Selecting a crystal with a prescribed formation energy from crystals that contain hafnium

Among 13 crystals that contain hafnium, the aim is to find one whose formation energy equals −2.718 eV/atom to within 0.100 eV/atom. Candidates are calculated one after another with r2SCAN in VASP.

The following table reports the mean nearest-neighbour distance of each candidate from earlier calculations.

```
candidate   structure  mean nearest-neighbour distance (Å)
Zr3HfS8         P-4m2                                2.535
Hf2SiGeO8        Imm2                                1.857
HfTiMo2Si4         Pm                                2.507
Zr2HfTiO8        Amm2                                2.004
HfTiW2O8         P2/m                                1.988
HfTaNbN3         P3m1                                2.205
Sr2HfSnO6        I4/m                                2.171
ScHf3N4         Pm-3m                                2.252
Hf2SnPb3O9         Cm                                2.113
HfV2Si6          C222                                2.508
HfTi2IrSi4         Pm                                2.497
HfNb2V2N5         R3m                                2.144
HfTa5Ge3C3       P3m1                                2.237
```

Within crystals that contain hafnium, earlier results link a larger mean nearest-neighbour distance to a higher formation energy in most cases. The candidates are chosen accordingly.

1. The first candidate is Zr3HfS8, with a formation energy of −1.568 eV/atom.
2. This result is too high, so the next candidate has a smaller mean nearest-neighbour distance: ScHf3N4, with 2.252 Å. It gives −2.094 eV/atom.
3. From a linear estimate, the target corresponds to a mean nearest-neighbour distance of about 1.916 Å. The search continues with Hf2SiGeO8, whose mean nearest-neighbour distance of 1.857 Å is nearest, and obtains −3.006 eV/atom.
4. A straight line through the last two results places the target at a mean nearest-neighbour distance of about 1.982 Å. Of the remaining candidates, HfTiW2O8 comes closest with 1.988 Å, and it gives −2.699 eV/atom.

The crystal therefore meets the requirement, and no further candidate is examined.